We look for the shear strain between [0001] and [1-100] that brings the basal-plane lattice thermal conductivity at 300 K of ZnTe (wurtzite) to 15.49 W/(m K), with a tolerance of 0.05 W/(m K). Each run uses r2SCAN in VASP 6.6.1. Only the settings 0, +1.12, +2.25 and +3.38 % are available for runs.

Run one uses +3.38 % and returns 15.04 W/(m K).

Since the first run sits at an end of the available range and falls short of the target, the search continues on the one side that is left. The next run uses +2.25 % and gives 15.36 W/(m K).

That step helps but falls short, so you go on to +1.12 %, which yields 15.52 W/(m K).

That meets the target within the tolerance. The search ends here, after three runs.